Setting the pressure for a given effective hole mass of KYSn2O6 (Amm2)

The question is at which pressure the effective hole mass of KYSn2O6 (Amm2) reaches 1.580 mₑ, within 0.004 mₑ. It is answered by r2SCAN calculations in VASP 6.6.1. Only the settings 0, 2.5, 5 and 7.5 GPa can be used for the runs.

A starting run at 0 GPa yields 1.627 mₑ.
Too high a value was returned by the first run, made at an extreme setting. This left settings on a single side, of which 5 GPa was taken next. It gave 1.581 mₑ.
The target of 1.580 mₑ is reached within the tolerance. No further settings were tried.